This entry searches 11 crystals of three elements for a Fermi velocity of 3.1 ×10⁵ m/s within 0.3 ×10⁵ m/s, calculating one candidate at a time by WC in ABINIT 10.8.3. The structures used here had been relaxed beforehand with PBEsol, not with the method of the calculations themselves. For every candidate I already have the mean atomic mass, as the following table shows.

```
candidate          mean atomic mass (u)
LiCd2Pt (Heusler)                106.71
TaAlCo2 (P4/mmm)                  81.45
LiIn2Pt (Heusler)                107.92
LiGa2Pt (Heusler)                 85.37
TiAl2Cu (P-6m2)                   41.34
HfCrC2 (P4/mmm)                   63.63
TiAl2Rh (P-6m2)                   51.19
HfNbC2 (P4/mmm)                   73.85
NbAlCo2 (P4/mmm)                  59.44
V2CO (R-3m)                       32.47
TiAl2Ag (P-6m2)                   52.43
```

I choose candidates with the help of earlier results for crystals of three elements: in these, the mean atomic mass and the Fermi velocity mostly rise together, so a higher mean atomic mass points to a higher Fermi velocity. A first calculation, for LiCd2Pt, gives a Fermi velocity of 10.5 ×10⁵ m/s. That is too high, so I turn to a crystal with a lower mean atomic mass: TiAl2Rh, whose mean atomic mass is 51.19 u. It gives 3.3 ×10⁵ m/s. This crystal meets the target of 3.1 ×10⁵ m/s, so the search ends here.